Finding the share of Ag replaced by Pt at which Ag (fcc) reaches a target lattice parameter a

We sought the share of Ag replaced by Pt at which the lattice parameter a of Ag (fcc) reaches 3.9808 Å, within 0.0060 Å, using PBE calculations in VASP. Within this study, runs can be made at 0, 25, 75 and 100 % and at no other setting.

A first calculation at 75 % results in 3.9967 Å.

To establish a direction after this too-high value, we calculated at 100 %, obtaining 3.9678 Å.

Neither 75 % nor 100 %, which are neighbouring settings, gives a result within the tolerance, although the target of 3.9808 Å lies between their values. The closest result is that of 100 %, namely 3.9678 Å. A linear estimate between the two points gives about 89 %.